## A search among crystals of four elements for a given band gap

This search goes through 15 crystals of four elements to find one with a band gap of 2.062 eV within 0.200 eV. The calculations use HSE06@PBE in GPAW, one crystal at a time. Structural relaxation had been done separately, with PBE, prior to the calculations reported here.

The mean atomic mass of each candidate is already known and is listed in the following table.

```
candidate           mean atomic mass (u)
ZrSi2GeO8 (Pm)                        29
Al2Ga2Sb3As (Amm2)                    79
K2NaAlP2 (Ibam)                       32
Cs2GePbI6 (P4/mmm)                   131
Zn2CdHgTe4 (P-42m)                   119
Na2Bi2Te3Se (Imm2)                   116
ZnCd3Te2Se2 (Cmm2)                   102
Al2Ga2AsP3 (Amm2)                     45
KSbP2O8 (R-3)                         29
TaSn2BiO6 (Fm-3m)                     72
Mg3HgSeS3 (P3m1)                      56
Mg2Cd2TeSe3 (P3m1)                    80
ZnGa4CdO8 (C2/m)                      42
AlGa3In2N6 (P3m1)                     46
Na4WMoO8 (F-43m)                      36
```

In earlier results for crystals of four elements, crystals with a higher mean atomic mass were mostly found to have a smaller band gap. This is taken into account when selecting the next candidate. Starting with Al2Ga2Sb3As, we obtain a band gap of 0.828 eV. The result lies below the target. We therefore move to a lower mean atomic mass and calculate Mg3HgSeS3 (56 u), which yields 1.619 eV. A straight line through the last two results places the target at a mean atomic mass of about 43 u. The closest remaining candidate is ZnGa4CdO8 (42 u), which gives 2.329 eV. From a linear estimate through the last two results, the target lies near a mean atomic mass of 47 u. The closest remaining candidate is AlGa3In2N6, at 46 u, which gives 1.490 eV. That is below the target, so we choose Al2Ga2AsP3, whose mean atomic mass of 45 u is lower. It gives 2.080 eV. This crystal is the one sought, and the search ends with five runs in total.